The in-plane stress of Co2Ni3Si10 (R-3m) as the biaxial strain in the (0001) plane is varied

This section finds the biaxial strain in the (0001) plane that gives Co2Ni3Si10 (R-3m) an in-plane stress of -2.2 GPa, within 0.5 GPa. All runs used MACE-MPA-0 as implemented in MACE. Only -1.6, -0.8, +0.8 and +1.6 % are available as settings for the runs.

Starting at +0.8 %, we obtain 2.4 GPa. It is known that more stretching needs more tensile stress. The result so far was too high, so the next setting was -1.6 %. This gave -5.0 GPa. A straight line through the last two runs reaches the target at about -0.69 %. The nearest available setting is -0.8 %, which gives -2.5 GPa. The target was -2.2 GPa, and this result is within the tolerance. The search ended after three runs.